The goal is to find which of 9 crystals that contain palladium has a minimum optical phonon frequency of 118.92 cm⁻¹, within 2.00 cm⁻¹. The minimum optical phonon frequency is calculated with r2SCAN in the unnamed code, one candidate at a time. The table below lists the bulk modulus of each candidate. These values come from earlier calculations.

| candidate | bulk modulus (GPa) |
|---|---|
| AgPdSnSb (P3m1) | 78 |
| AuPdSnSb (P3m1) | 100 |
| PdSe2 (Pa-3) | 92 |
| PdRuGe (half-Heusler) | 188 |
| PdW2B2 (Immm) | 311 |
| CuPdSn2 (P-3m1) | 102 |
| PdGe (NiAs type) | 136 |
| InAuPdSn (P3m1) | 101 |
| PdSiGe (I-4m2) | 109 |

Among crystals that contain palladium, a higher bulk modulus mostly goes with a higher minimum optical phonon frequency. This is known from earlier results. It helps us choose the next candidate.

The first candidate is AgPdSnSb. Its minimum optical phonon frequency comes out as 71.70 cm⁻¹.

This result is too low. So the next candidate should have a higher bulk modulus. I chose PdGe, with a bulk modulus of 136 GPa. It gives 84.99 cm⁻¹.

A linear estimate from the last two results gives a bulk modulus of about 284 GPa. The closest remaining candidate is PdW2B2, at 311 GPa. Its result is 119.65 cm⁻¹.

The target of 118.92 cm⁻¹ is met within the tolerance. The search over crystals took three runs.